Screening crystals of three elements for a target transverse speed of sound

We searched among 16 crystals of three elements for one with a transverse speed of sound of 2.056 km/s, within 0.100 km/s, calculating the transverse speed of sound with SCAN in VASP for one candidate at a time. For each candidate, the mean nearest-neighbour distance obtained in earlier calculations is given in the table below.

```
candidate                   mean nearest-neighbour distance (Å)
Al2SbAs (P-4m2)                                          2.5331
YRuBi (half-Heusler)                                     2.8590
GaB3P4 (P-43m)                                           2.0455
Al4As3P (P-43m)                                          2.4129
CsPbCl3 (cubic perovskite)                               3.0504
Ca4TeS3 (Pm-3m)                                          2.9405
YAlO3 (R32)                                              2.0029
SrZrO3 (cubic perovskite)                                2.2439
PbZrO3 (cubic perovskite)                                2.2493
Al4Sb3As (I-42m)                                         2.5537
Al3SbAs2 (P3m1)                                          2.4893
ZrSnO3 (cubic perovskite)                                2.2424
NaLi2As (Heusler)                                        2.7620
BaTiS3 (R3m)                                             2.5148
CsHgCl3 (cubic perovskite)                               2.8754
CsCuCl3 (cubic perovskite)                               2.6621
```

Among crystals of three elements, earlier results indicate that a larger mean nearest-neighbour distance is mostly accompanied by a lower transverse speed of sound. This relation was used to select the next candidate.

The first candidate, CsHgCl3, gives a transverse speed of sound of 1.591 km/s.

This is below the target, so we turned to a crystal with a smaller mean nearest-neighbour distance, namely NaLi2As (2.7620 Å), which gives 3.083 km/s.

A straight line through the last two results puts the target at a mean nearest-neighbour distance of about 2.8401 Å. Of the candidates left, YRuBi comes nearest, with 2.8590 Å. It gives 2.013 km/s.

With agreement within the tolerance, this crystal is the one sought, found after three runs.